At which biaxial strain in the (0001) plane does the strain normal to the plane of WGe3Pb3O12 (R3) come to 1.64 %, within 0.20 %? The question is addressed by calculations with PBEsol, carried out in Quantum ESPRESSO 7.5. Calculations are available only at -2, -1, +1 and +2 %, so the question can be answered only for these settings.

Starting at +2 %, the calculation returns -1.44 %. Given that a crystal that is stretched in a plane usually gets thinner across it, and that the present value is too low, the setting -1 % follows. Its result is 0.81 %. From a straight line through the latest two points, the target is expected at about -2.1 %. The next run therefore uses -2 %, the closest available setting, and yields 1.62 %. At -2 %, the result of 1.62 % lies within the tolerance, so the search is complete after three runs.